The question was what thickness of a film with (0001) faces brings the minimum direct gap of In2O3 (R-3c) to 1.26 eV, give or take 0.02 eV. I searched for the answer with PBEsol in VASP. Any run I do has to be at one of 7.3, 9.7, 12.1 and 14.6 Å, as no other settings are possible.

I began with 7.3 Å, which gave 1.60 eV.

The value from my first run was too high, and that run had used the last setting available in that direction. That left one side only, so I tried 12.1 Å and got 1.26 eV.

This is close enough to 1.26 eV, and the search ended with that run.